Among 11 crystals that contain ruthenium, we search for a mean nearest-neighbour distance of 1.89 Å, with a tolerance of 0.02 Å. The mean nearest-neighbour distance is calculated for one candidate after another, with HSE06 in the unnamed code. We already know the mean atomic mass for all candidates. The table shows these values.

| candidate | structure | mean atomic mass (u) |
|---|---|---|
| Ta2CrRuN2 | P4mm | 90.50 |
| VRu | CsCl type | 76.01 |
| Pd3RuSi8 | Pm-3m | 53.75 |
| Ru3WO8 | Immm | 51.25 |
| Al2Ru | Cmcm | 51.68 |
| NbRu | Cmmm | 96.99 |
| Ru8SiGe7 | R3 | 84.07 |
| Ru4Si3Ge | R3 | 70.15 |
| NbRuMo2 | P4/mmm | 96.47 |
| PtRu | CsCl type | 148.07 |
| AlRu3W2 | P4/mmm | 116.31 |

I used a trend from earlier results for crystals that contain ruthenium. In these, a higher mean atomic mass mostly comes with a larger mean nearest-neighbour distance.

1. The search begins with NbRuMo2. Its mean nearest-neighbour distance is 2.72 Å.
2. The result is above the target. The next candidate should have a lower mean atomic mass. We choose Ru3WO8, at 51.25 u. It gives 1.90 Å.

The value is close enough to 1.89 Å. This crystal is the answer.